The target is a maximum zone-centre phonon frequency without LO shift of 597.99 cm⁻¹, within 10.00 cm⁻¹. There are 10 crystals that contain gold to choose from. Each is calculated in turn with PBE+D3(BJ) in the unnamed code.

For each candidate, earlier calculations provide the volume per atom. These values are given in the table.

| candidate | volume per atom (Å³) |
|---|---|
| AuO2 (Cmcm) | 14.1 |
| Au2IBr (Amm2) | 28.0 |
| Au2BrCl (I4_1md) | 26.3 |
| AuBiBr4 (Cmmm) | 32.7 |
| AuBr (P4_2/ncm) | 27.3 |
| Li3AgAuCl5 (Imm2) | 18.4 |
| Au2IF (Amm2) | 21.3 |
| Au2BrF (I4_1md) | 22.2 |
| GaAuF4 (Cmmm) | 15.3 |
| K2AuF5 (Cmcm) | 22.8 |

For crystals that contain gold, earlier results link the volume per atom and the maximum zone-centre phonon frequency without LO shift. A larger volume per atom mostly means a lower maximum zone-centre phonon frequency without LO shift. The choice of candidates follows this rule.

For AuBr, the first candidate, the calculated maximum zone-centre phonon frequency without LO shift is 239.56 cm⁻¹. The result is below the target. The next choice is AuO2, with a smaller volume per atom of 14.1 Å³. It gives 602.35 cm⁻¹. This is the crystal we were looking for. No more candidates are needed.